The task is to find, among 11 crystals that contain boron, a crystal with an elastic constant C11 of 449.46 GPa, within 10.00 GPa. Candidates are calculated one after another with optB88-vdW in CP2K.

Values of the mean nearest-neighbour distance from earlier calculations are available for all candidates and are listed below.

```
candidate,structure,mean nearest-neighbour distance (Å)
SrB6,Pm-3m,1.892
BP,P6_3/mmc,1.855
YB6,Pm-3m,1.821
InBSb2,R3m,2.473
LaB6,Pm-3m,1.861
B2PN,P-6m2,1.686
BP,zinc blende,1.973
Al3BAs2P2,P3m1,2.270
TiB,rock salt,2.268
BaB6,Pm-3m,1.955
HfB,rock salt,2.417
```

For crystals that contain boron, earlier results indicate that a larger mean nearest-neighbour distance mostly goes with a lower elastic constant C11, and the choice of candidates is guided by this.

The calculation for InBSb2, the first candidate, yields 68.14 GPa. Since the value lies below the target, YB6 follows, with its smaller mean nearest-neighbour distance of 1.821 Å. It yields 454.41 GPa. Since this is within the tolerance, this crystal is the one that was looked for.